At which pressure does the minimum direct gap of Sr2TiSnO6 (Pmm2) reach 3.10 eV, within 0.01 eV? We answer this with r2SCAN+D3(BJ)-ATM calculations in the unnamed code. The setting must come from the list 0, 2.5, 5 and 7.5 GPa, as these are the only values at which a run is possible.

The first run, at 0 GPa, gives 3.23 eV.

With the first run at the outermost setting and its value too high, all remaining settings lie on a single side. The calculation therefore continues with 2.5 GPa, which yields 3.14 eV.

The direction is correct, yet the step falls short. The next run, at 5 GPa, lies further on and yields 3.08 eV.

Both 2.5 GPa and 5 GPa, two adjacent settings, miss the tolerance, although their results enclose the target 3.10 eV. The best available choice is 5 GPa, with 3.08 eV. Linear interpolation between the two results gives about 4.2 GPa as the point where the target lies.